**Solving for biaxial strain in the (0001) plane: the mean nearest-neighbour distance of Pb5Te2Se3 (R-3m)**

For Pb5Te2Se3 (R-3m), we search for the biaxial strain in the (0001) plane at which the mean nearest-neighbour distance equals 3.1249 Å within 0.0020 Å. All runs use r2SCAN in VASP 6.6.1. The set of possible settings consists of -2.4, -1.6, -0.8 and 0 % and nothing in between.

At 0 %, the first calculation yields 3.1453 Å. We know that stretching a crystal usually moves its atoms apart. With the current value too high, this points to -0.8 %, which yields 3.1370 Å.

Through the last two results, a straight line hits the target near -1.97 %. At -1.6 %, the nearest setting we can use, we get 3.1292 Å. A linear estimate puts the target at about -2.04 %. The closest available setting is -2.4 %, which yields 3.1215 Å. The search ends without a match. Settings -2.4 % and -1.6 % lie next to each other and enclose the target 3.1249 Å, yet both miss the tolerance. We report -2.4 % as the closest, at 3.1215 Å, and estimate by linear interpolation that the target corresponds to about -2.05 %.